# Screening films that contain arsenic by ionisation energy

We screen 10 films that contain arsenic for an ionisation energy of 5.014 eV, with a tolerance of 0.010 eV. Each calculation uses PBEsol in Quantum ESPRESSO and treats a single candidate. Previous calculations provide the band gap for all candidates. The table below collects them.

| candidate | crystal structure | film | band gap (eV) |
|---|---|---|---|
| Al3AsP2(010) | Imm2 | 11.8 Å | 0.95 |
| GaIn4As4P(010) | Imm2 | 4.2 Å | 0.88 |
| Al5SbAs4(100) | I-4m2 | 8.2 Å | 0.69 |
| GaInAs2(100) | Pmn2_1 | 6.2 Å | 0.46 |
| AlGa4As4P(100) | Imm2 | 6.0 Å | 0.20 |
| In3As2P(100) | Imm2 | 4.3 Å | 1.57 |
| Mg2AsI(11-20) | P3m1 | 6.2 Å | 0.80 |
| K4ZnAs2(11-20) | R-3m | 14.2 Å | 0.41 |
| GaAs(110) | zinc blende | 10.0 Å | 0.68 |
| Al2In2As3P(010) | Cm | 10.3 Å | 0.81 |

Among films that contain arsenic, those with a larger band gap mostly have a higher ionisation energy, according to earlier results. The search uses this trend.

1. We compute Al3AsP2(010) first and obtain 5.508 eV.
2. Since the value is above the target, we try Al5SbAs4(100), with a smaller band gap of 0.69 eV. This gives 5.008 eV.

With this result inside the tolerance, the search identifies this crystal and stops.